Biaxial strain in the (110) plane needed for a chosen mean nearest-neighbour distance in GaN (zinc blende)

The aim here is to find the biaxial strain in the (110) plane at which GaN (zinc blende) has a mean nearest-neighbour distance of 1.9591 Å, to within 0.0020 Å. The runs were done with Tersoff in LAMMPS. Bear in mind that we can only look at -2.4, -1.2, 0, +1.2 and +2.4 %, since those are the settings for which runs can be done here.

A first calculation at 0 % yields 1.9479 Å.
The value so far is too low. Since stretching a crystal usually moves its atoms apart, the next setting to try is +1.2 %, which gives 1.9538 Å.
From the last two runs, a linear estimate places the target at about +2.3 %. At +2.4 %, the closest available setting, the result is 1.9600 Å.
That meets the target within the tolerance, which ends the search after three runs.